Finding a crystal with the wanted formation energy among crystals that contain strontium

Using PBEsol in VASP 6.6.1, we go through 9 crystals that contain strontium one by one, looking for a formation energy of −1.885 eV/atom within 0.070 eV/atom. Earlier calculations give the mean nearest-neighbour distance of each candidate, listed below.

```
candidate            mean nearest-neighbour distance (Å)
SrNb2PbO6 (P4/mmm)                                2.1737
Sr2TiBr2N2 (I4/mmm)                               2.4283
Ba3SrTaNbO9 (P3m1)                                2.1692
SrCaHf2O6 (I-42m)                                 2.1516
SrMg2Tl (P4/mmm)                                  3.2245
BaSrSnPbO6 (F-43m)                                2.2368
SrSc2ZrO6 (I-42m)                                 2.1287
Ba3SrCl8 (Pm-3m)                                  3.0547
BaSrZrNbO6 (F-43m)                                2.1969
```

Past results for crystals that contain strontium point the way: a larger mean nearest-neighbour distance has mostly come with a higher formation energy, and the choice follows from that.

The first candidate is BaSrZrNbO6, and its formation energy comes out as −3.177 eV/atom. Too low a value calls for a larger mean nearest-neighbour distance. The candidate Ba3SrCl8, with 3.0547 Å, is calculated next and gives −2.617 eV/atom. That is too low, so a crystal with a larger mean nearest-neighbour distance is next: SrMg2Tl, whose mean nearest-neighbour distance is 3.2245 Å. It gives −0.098 eV/atom. No candidate left to try has a mean nearest-neighbour distance between 3.0547 Å and 3.2245 Å, which is where the results so far and the search rule place the wanted crystal. The search therefore ends without finding it. For reference, the closest value was −2.617 eV/atom, for Ba3SrCl8.